Minimum direct gap as a selection criterion for crystals of four elements

This section describes a search among 12 crystals of four elements for one whose minimum direct gap equals 3.188 eV, within 0.100 eV. Each candidate is calculated individually with PBE0@PBE in GPAW. The crystal structures used in these calculations had previously been relaxed with r2SCAN+rVV10.

The table below gives the known mean atomic mass of every candidate.

```
candidate    structure  mean atomic mass (u)
NbPb2BiO6         Pmm2                  81.2
GeSn2Se3S3          Cm                  71.5
Ge5Sn3Se4S4         Pm                  72.7
WMo3Te7Se         P3m1                 120.3
Sr2GeSnF8         P4mm                  43.2
MgHfGe2O5         P3m1                  47.6
TaPb2BiO6         Pmm2                  90.0
GeSnPb2F8         P4mm                  63.1
Ge4TeSe2S           Pm                  76.0
GeBi2Sb2Te7       P3m1                 135.6
LaNbPb2O6         Pmm2                  74.2
Ba2TaBiO6         Pmm2                  76.1
```

For crystals of four elements, previous results indicate that the minimum direct gap is mostly smaller where the mean atomic mass is higher. The next candidate is chosen on this basis.

The first candidate is GeBi2Sb2Te7, whose minimum direct gap comes out as 1.176 eV. The value lies below the target. The search therefore moves to TaPb2BiO6, whose mean atomic mass of 90.0 u is lower, and obtains 3.220 eV. This crystal meets the criterion, and no further candidates need to be examined.